**Which of the sheets that contain oxygen meets a work function target**

One candidate at a time, the work function is calculated with rev-vdW-DF2 in VASP 6.6.1 until one of 10 sheets that contain oxygen gives 7.93 eV within 0.10 eV. Mean nearest-neighbour distance of each candidate, from earlier calculations:

| candidate | form | mean nearest-neighbour distance (Å) |
|---|---|---|
| TiClO | 2 layers | 2.128 |
| TaMoO4 | single layer | 2.053 |
| In2O | parallel, In over a deeper In | 2.444 |
| NbFeSe2O2 | 2 layers | 2.136 |
| CoI2O8 | 2 layers | 1.828 |
| VClO | 2 layers | 2.083 |
| CoO2 | 4 layers | 1.867 |
| PdWO4 | single layer | 1.949 |
| CuSn2O3 | 2 layers | 2.151 |
| MnOF | 2 layers | 1.899 |

Guide for the search: in sheets that contain oxygen, earlier results pair a larger mean nearest-neighbour distance mostly with a smaller work function. First candidate: MnOF, with a work function of 6.72 eV. Being below the target, this result points to a crystal with a smaller mean nearest-neighbour distance. CoI2O8, whose mean nearest-neighbour distance is 1.828 Å, gives 8.10 eV. From a linear estimate the target lies at a mean nearest-neighbour distance of about 1.837 Å. CoO2, with 1.867 Å, comes nearest of those left and gives 7.93 eV. This crystal meets the target within tolerance, found after three runs. End of search.